We look for a band gap of 1.614 eV, within 0.070 eV, among 10 films that contain arsenic. One crystal is calculated at a time. The method is PBEsol, and the program is the unnamed code. Each candidate has a known mean nearest-neighbour distance from previous calculations. The table shows these values.

```
candidate             crystal structure                     film  mean nearest-neighbour distance (Å)
In20As3P15N2(11-20)                   –   10 Å, N at the surface                               2.4649
In4AsP3(11-20)                      R3m                    6.3 Å                               2.5424
Lu2Sc3As5(001)                        –  14 Å, Lu at the surface                               2.6993
AlInSbAs(11-20)                    P3m1                    4.3 Å                               2.5088
Y2Sc3As5(001)                         –   14 Å, Y at the surface                               2.7001
Ga2In2AsN3(11-20)                   R3m                    3.5 Å                               1.9682
PtAs(10-10)                   NiAs type                   10.1 Å                               2.5583
ScAs(001)                     rock salt                   16.2 Å                               2.6778
Sc3Ti2As5(001)                        –  14 Å, Ti at the surface                               2.5803
In20Sb2As3P15(11-20)                  –  10 Å, Sb at the surface                               2.5441
```

Candidates are chosen with one trend in mind. In earlier results for films that contain arsenic, those with a larger mean nearest-neighbour distance mostly show a smaller band gap. For Sc3Ti2As5(001), the first candidate, the band gap is 0.000 eV. The last result is too low. A smaller mean nearest-neighbour distance should help, so Ga2In2AsN3(11-20) (1.9682 Å) is calculated. It gives 1.659 eV. This crystal reaches 1.614 eV within the tolerance. The search stops here.